**Finding the biaxial strain in its plane at which SnSe (single layer) reaches a chosen minimum direct gap**

For SnSe (single layer), we look for the biaxial strain in its plane at which the minimum direct gap comes to 1.544 eV, allowing a deviation of 0.020 eV. Each run uses GLLB-SC in GPAW. All geometries come from an earlier relaxation with PBEsol. Calculations are available only at the following settings: -2, -1, 0, +1 and +2 %.

Starting at 0 %, the calculation yields 1.432 eV. Because the result is too low and one run gives no direction, we add a run at −2 %, which yields 1.313 eV. Next, a straight line through the two latest points suggests about +1.9 %. The nearest available choice, +2 %, yields 1.698 eV. The target lies between the results at 0 % and +2 %, so we try +1 %, which lies between them. It gives 1.538 eV. We have reached the target of 1.544 eV within the tolerance, so we stop.